Out of 8 crystals of space group R3, we want the one with a formation energy of −3.37 eV/atom within 0.10 eV/atom. The formation energy comes from LDA calculations in CP2K, done candidate by candidate. The following table collects the volume per atom of the candidates from earlier calculations.

```json
[
  {"candidate": "Si7Ge", "volume per atom (Å³)": 17.71},
  {"candidate": "GaIn3O6", "volume per atom (Å³)": 11.73},
  {"candidate": "Mg2SiGeSe6", "volume per atom (Å³)": 21.35},
  {"candidate": "Ag2BiAsO6", "volume per atom (Å³)": 12.79},
  {"candidate": "Si3Ge3N8", "volume per atom (Å³)": 10.13},
  {"candidate": "Sc2GaInO6", "volume per atom (Å³)": 11.15},
  {"candidate": "Sc2AlGaO6", "volume per atom (Å³)": 9.92},
  {"candidate": "Co3MoSi3Ge", "volume per atom (Å³)": 11.79}
]
```

To pick candidates we lean on earlier results for crystals of space group R3: those with a larger volume per atom mostly have a higher formation energy. We begin with Sc2GaInO6 and obtain −2.90 eV/atom. Above target, so we go to Sc2AlGaO6, whose volume per atom is smaller at 9.92 Å³. Result: −3.30 eV/atom. That meets the target of −3.37 eV/atom within the tolerance, and the search stops here.